# Biaxial strain in the (001) plane as a route to a target in-plane stress in TiSi2O6 (C2)

At which biaxial strain in the (001) plane does the in-plane stress of TiSi2O6 (C2) reach 0.51 GPa, within 0.10 GPa? Calculations with PBE in the unnamed plane-wave code answer this. The search is limited to the settings -1.5, -0.75, +0.75 and +1.5 %, since runs are possible there and nowhere else.

At -1.5 %, the first value is -0.98 GPa. So far the result is too low. It is known that more stretching needs more tensile stress. This points to +0.75 % as the next setting, which gives 0.51 GPa. This is within the tolerance, and the search ends after two runs.